I want to know at which pressure the lattice parameter a of ScAl2Ga3N6 (P3m1) comes to 3.216 Å, within 0.002 Å. To find out, I run PET-OMat-S calculations in UPET. For this question, I am limited to 0, 2, 4 and 8 GPa.

The first run, at 0 GPa, gives 3.230 Å. My result is too high at this point. Since pressure usually shortens the lattice parameters, the next setting should be 2 GPa. It gives 3.217 Å. With this I have reached 3.216 Å within the tolerance, after two runs in all.